We next determine the biaxial strain in the (0001) plane that gives Bi3SbTe6 (R3m) a band gap of 0.20 eV, within 0.01 eV, through a series of rev-vdW-DF2 calculations in VASP. Runs are available at -1.5, -1, -0.5 and 0 % and at no other settings.

Beginning at 0 %, we find 0.17 eV.

Because the first run was already at a limit of the range and came out too low, the remaining choices all fall on one side. −0.5 % was next in line and produced 0.20 eV. This meets the target of 0.20 eV within the tolerance, which concludes the search.